# Search among films that contain sulfur for a given band gap

One candidate at a time, AM05 calculations in SIESTA are used to find which of 11 films that contain sulfur reaches a band gap of 2.5 eV, to within 0.1 eV.

For reference, the mean nearest-neighbour distance of each candidate, known from previous calculations, is tabulated here.

```
candidate,crystal structure,film,mean nearest-neighbour distance (Å)
Ni3S2(10-11),–,"12 Å, Ni at the surface",2.205
Cd3TeSeS(010),Cm,4.3 Å,2.551
Cd3Hg3Te2S4(11-20),–,"7 Å, S at the surface",2.637
MgS(001),rock salt,10.4 Å,2.557
Ga2Ni7S6(10-11),–,"12 Å, Ga at the surface",2.278
KYS2(11-20),R-3m,6.1 Å,2.763
Zn3Cd2S5(11-20),R3m,7.8 Å,2.342
Ag3SO3(010),–,"9 Å, S at the surface",2.093
Na4SeS(101),P4/mmm,11.5 Å,2.856
NaBiSeS(11-20),R3m,6.1 Å,2.721
Al2Ni7S6(10-11),–,"12 Å, Al at the surface",2.225
```

For films that contain sulfur, a larger mean nearest-neighbour distance has mostly been found together with a larger band gap in earlier results. The next candidate was selected on this basis. Starting with Ga2Ni7S6(10-11), a band gap of 0.0 eV is obtained. Since the result is too low, Na4SeS(101) follows, its mean nearest-neighbour distance being larger at 2.856 Å. It gives 2.4 eV. This crystal is the one sought, and the search ends here.